**Finding a target minimum direct gap among crystals that contain silicon**

The task: find, among 14 crystals that contain silicon, a crystal whose minimum direct gap equals 4.871 eV to within 0.200 eV. optB86b-vdW calculations in VASP 6.6.1 handle one candidate at a time. All structures were relaxed with PBE before these calculations.

The candidates and their known mean atomic masses:

| candidate | mean atomic mass (u) |
|---|---|
| TiSiO4 (P2_1) | 23.32 |
| SiGe5N8 (Pm) | 35.95 |
| Ge2SiN4 (Cc) | 32.77 |
| Si3GeO8 (P-4) | 23.74 |
| Si3CO8 (C2/m) | 18.69 |
| Si5GeSn2 (Pm) | 56.31 |
| ZrSiC2 (Cm) | 35.83 |
| Si2GeN4 (Imma) | 26.40 |
| ScTaSi2O8 (I-4m2) | 34.17 |
| TiSiO4 (Pmn2_1) | 23.32 |
| Si9Ge3N16 (P1) | 24.81 |
| ZrSiO4 (P2_1) | 30.55 |
| Si5Ge3 (Pm) | 44.79 |
| Si5GeN8 (Pm) | 23.22 |

Earlier results for crystals that contain silicon show that those with a higher mean atomic mass mostly have a smaller minimum direct gap. We use this to guide the choice. The search begins with Si5GeSn2 and obtains 0.400 eV. The result falls short of the target. Next comes ZrSiO4, whose mean atomic mass is lower at 30.55 u, and it yields 4.880 eV. With this the target 4.871 eV is reached, and this crystal is our answer. The search uses two runs.